Searching crystals that contain molybdenum for a chosen mean nearest-neighbour distance

Using r2SCAN+D3(BJ) in VASP, we will calculate the mean nearest-neighbour distance of 13 crystals that contain molybdenum one by one until we find one at 2.3680 Å, allowing a deviation of 0.0100 Å.

We already know the mean atomic mass of all candidates. It is listed below.

```
candidate          mean atomic mass (u)
MoN (P6_3mc)                         55
VWMo2Te8 (Pm)                       121
TaMoTe2Se2 (P3m1)                   115
NbMoSe4 (Cm)                         84
ZrMoS4 (R3m)                         53
PtMoSeS3 (Pm)                        78
HfW2MoSe8 (P1)                      106
Mo2TeSe3 (Imm2)                      93
MoTe4Br (P-1)                       114
WMoTe2Se2 (P3m1)                    115
TaMoS4 (P-6m2)                       68
VWMo2Se8 (Pm)                        88
VWMo2S8 (Pm)                         57
```

What do earlier results for crystals that contain molybdenum tell us? Mostly, a higher mean atomic mass goes together with a larger mean nearest-neighbour distance, and we will let this guide the choice.

First on the list is WMoTe2Se2, which gives a mean nearest-neighbour distance of 2.5992 Å. Because the result is too high, we choose PtMoSeS3, whose mean atomic mass of 78 u is lower. Its result is 2.3659 Å. The result for PtMoSeS3 is 2.3659 Å, close enough to 2.3680 Å, so the search ends after two runs.